**Share of Li replaced by Ag as a means to set the lattice parameter b of Li2PdH2 (I4/mmm)**

r2SCAN calculations with GPAW locate the share of Li replaced by Ag giving Li2PdH2 (I4/mmm) a lattice parameter b of 4.5279 Å (tolerance 0.0100 Å). The accessible settings are restricted to 0, 25, 50, 75 and 100 %.

A first calculation at 100 % yields 4.6783 Å. The opening run at an extreme setting came out too high, which leaves settings on one side only. At 75 %, the value is 4.5897 Å. From a straight line through the last two points, the target lies near 58 %. The run at 50 %, closest to it, yields 4.5229 Å. This satisfies the tolerance, and the search is complete after three runs.